Here is a search problem. Which of these 11 crystals of two elements has an effective hole mass of 0.601 mₑ to within 0.040 mₑ? We answer it with GPAW at the RPBE level, one candidate after another. A relaxation with PBEsol provided the crystal structures for these calculations. From earlier calculations we already know the band gap of every candidate:

| candidate | band gap (eV) |
|---|---|
| Rb2Se3 (Cmc2_1) | 0.8 |
| SiO2 (rutile) | 5.2 |
| Si7Ge5 (Cm) | 0.6 |
| Li2Se (antifluorite) | 3.1 |
| Si3N4 (P31c) | 4.8 |
| CdS (zinc blende) | 1.3 |
| MgS (rock salt) | 3.0 |
| Ga2Se3 (P6_122) | 1.3 |
| Li2O (antifluorite) | 5.1 |
| Cu2O (Pn-3m) | 0.6 |
| BeS (zinc blende) | 4.1 |

To choose the next candidate, we use a trend from earlier results for crystals of two elements: where the band gap is larger, the effective hole mass is mostly larger too. First up is CdS, with a result of 0.327 mₑ. Since the result is too low, Li2Se comes next. Its band gap of 3.1 eV is larger. The calculation gives 0.592 mₑ. This crystal fits the target, and the search is done.